This search targets a density of 9.791 g/cm³ (within 0.200 g/cm³) among 13 crystals that contain nitrogen. I calculate candidates one by one with MACE-MPA-0 in MACE 0.3.16.

The mean atomic mass is already known for every candidate and is listed below.

| candidate | mean atomic mass (u) |
|---|---|
| ScAlN2 (Cm) | 24.99 |
| Cs3Zr3CuAu2N6 (C222) | 80.93 |
| GeSnN2 (Ima2) | 54.84 |
| Ga3AsPN (P3m1) | 54.85 |
| TaNb2N3 (P-6m2) | 68.13 |
| ZrSiGeN4 (Pm) | 35.42 |
| Ta3N5 (Cmcm) | 76.61 |
| TiTaCN (R3m) | 63.71 |
| Sc4In2BN7 (I4mm) | 37.02 |
| Ti4Ta4CN7 (Amm2) | 64.08 |
| Ta3CN2 (P-3m1) | 97.15 |
| MgCo2CuN (P4/mmm) | 43.94 |
| Ga2PN (Pmn2_1) | 46.11 |

Since earlier results for crystals that contain nitrogen mostly pair a higher mean atomic mass with a higher density, I use the mean atomic mass to pick which candidate to try. The first candidate is GeSnN2, for which I obtain 6.356 g/cm³. With the result below the target, I move to Ta3N5, whose mean atomic mass of 76.61 u is higher. The calculation gives 9.846 g/cm³. I therefore take this crystal as the one I was looking for, since its result meets the target within the tolerance. In total I made two runs.